The aim is to identify, among 15 lanthanum-doped crystals that contain oxygen, one with a change in volume per atom of 3.06 % (within 0.30 %), calculating candidates one after another with PBEsol in the unnamed plane-wave code.

From earlier calculations, the distance to the site's neighbours is already known for every candidate. These values are collected below.

```
candidate  crystal structure                      defect  mean distance to neighbours (Å)
Sr2GeO4                 Ama2  La-doped, cell of 28 atoms                            2.261
ThSiO4              I4_1/amd  La-doped, cell of 48 atoms                            2.464
TiO2                I4_1/amd  La-doped, cell of 30 atoms                            2.298
ScTaO4                  Pnc2  La-doped, cell of 24 atoms                            2.351
TaIrO4                Pmn2_1  La-doped, cell of 24 atoms                            2.347
SrO2                    Cmcm  La-doped, cell of 36 atoms                            2.462
BaBiO3                  C2/m  La-doped, cell of 30 atoms                            2.431
SrTaNO2                 C2/m  La-doped, cell of 40 atoms                            2.806
ZrHf2TiO8              P-42m  La-doped, cell of 48 atoms                            2.414
MgZnO2                P4/mmm  La-doped, cell of 32 atoms                            2.335
ScNbO4                  P2/c  La-doped, cell of 24 atoms                            2.373
MgZn2O3                 Pmm2  La-doped, cell of 48 atoms                            2.255
BaMoO3      cubic perovskite  La-doped, cell of 40 atoms                            2.767
CaHf2PbO6               Imm2  La-doped, cell of 40 atoms                            2.461
ZrHfTi2O8                 Pm  La-doped, cell of 48 atoms                            2.329
```

In earlier results for lanthanum-doped crystals that contain oxygen, a larger distance to the site's neighbours usually came with a smaller change in volume per atom. Candidates were selected with this in mind.

Calculation starts with La-doped ScNbO4, which gives 4.00 %. Too high. A crystal with a larger distance to the site's neighbours is chosen, La-doped BaBiO3 (2.431 Å), and gives 0.25 %. A straight line through the last two results puts the target at a distance to the site's neighbours of about 2.388 Å. Of the remaining candidates, La-doped ZrHf2TiO8 comes nearest (2.414 Å) and gives 2.89 %. This matches 3.06 % within the tolerance, and the search ends with this crystal.